## Selecting from crystals of 5 elements by Young's modulus

Using PBEsol in the unnamed plane-wave code, we calculate the Young's modulus of 14 crystals of 5 elements one after the other until one reaches 288 GPa within 9 GPa. The table below lists the formation energy for every candidate, taken from earlier calculations.

<table>
<tr><th>candidate</th><th>structure</th><th>formation energy (eV/atom)</th></tr>
<tr><td>BaSrZn2S2O2</td><td>Amm2</td><td>-1.8532</td></tr>
<tr><td>CdCu2SnSe2S2</td><td>Fmm2</td><td>-0.3881</td></tr>
<tr><td>AlGa10InAs2P10</td><td>P1</td><td>-0.2350</td></tr>
<tr><td>Al2Ga3In2BP8</td><td>Pm</td><td>-0.2886</td></tr>
<tr><td>ZrSiGeSnO8</td><td>P-1</td><td>-2.3448</td></tr>
<tr><td>BaTa2Al2Pb3O12</td><td>I4mm</td><td>-2.4760</td></tr>
<tr><td>Fe2TeSO8F2</td><td>C2</td><td>-1.2714</td></tr>
<tr><td>Ti3Al3CoIr2Ru3</td><td>Imm2</td><td>-0.8845</td></tr>
<tr><td>BaSrHfTiO6</td><td>Pmm2</td><td>-3.3145</td></tr>
<tr><td>Cu2HgSiSe3S</td><td>Cm</td><td>-0.3188</td></tr>
<tr><td>Mg2GeSnAs2P2</td><td>C2</td><td>-0.2676</td></tr>
<tr><td>Sc3Al3Ga5BN12</td><td>P31m</td><td>-1.0158</td></tr>
<tr><td>MgZnAlCuTe4</td><td>I-4</td><td>-0.4372</td></tr>
<tr><td>Sc3Al3In5BN12</td><td>P31m</td><td>-0.7548</td></tr>
</table>

The choice of the next candidate follows a trend seen in earlier results for crystals of 5 elements: a higher formation energy mostly comes with a lower Young's modulus. For Sc3Al3Ga5BN12, our first candidate, the calculation yields 184 GPa. Too low a value calls for a lower formation energy. With -2.3448 eV/atom, ZrSiGeSnO8 fits, and its calculation yields 292 GPa. The search ends with ZrSiGeSnO8, whose value of 292 GPa matches the target.